**Which of the crystals that contain molybdenum reaches a wanted density**

Using WC in Quantum ESPRESSO, I calculate the density of 14 crystals that contain molybdenum one at a time until one gives 10.69 g/cm³ within 0.20 g/cm³. Below, the candidates are listed with their known mean atomic mass.

| candidate | mean atomic mass (u) |
|---|---|
| MoP (WC type) | 63.5 |
| MoN (WC type) | 55.0 |
| Li2MoGeO6 (R-3) | 27.8 |
| TiMoC (R3m) | 51.9 |
| VMoN2 (P-3m1) | 43.7 |
| VMo2N3 (R32) | 47.5 |
| TiRu2Mo (P4/mmm) | 86.5 |
| Na2MoO4 (spinel) | 29.4 |
| In2MoO6 (P4_2/mnm) | 46.8 |
| VMoSi3Ge (Amm2) | 50.6 |
| CoMo2 (fluorite) | 83.6 |
| AlFe2Mo (Heusler) | 58.7 |
| WMoSiC (P3m1) | 80.0 |
| TaNbMo2C2 (P3m1) | 81.6 |

I chose candidates with this in mind: among crystals that contain molybdenum, earlier results show that the density is mostly higher where the mean atomic mass is higher.

I start with VMo2N3, whose density comes out at 8.34 g/cm³. The last result falls short, so I turn to WMoSiC, whose mean atomic mass of 80.0 u is higher. This gives 10.66 g/cm³. This is the crystal I was looking for.